The aim is to find the biaxial strain in the (001) plane at which the density of MnGa4 (Im-3m) equals 6.100 g/cm³ to within 0.010 g/cm³. I use MACE-MPA-0 calculations carried out with MACE. I could only run calculations at 0, +1.2, +2.4 and +3.6 %, so the answer is restricted to these settings.

I start at 0 % and obtain 6.194 g/cm³. At this point my result was too high. It is known that stretching a crystal usually lowers its density, so the next setting I chose was +1.2 %, and it yielded 6.104 g/cm³. This matches the target of 6.100 g/cm³ within the tolerance, so I stopped the search after two runs.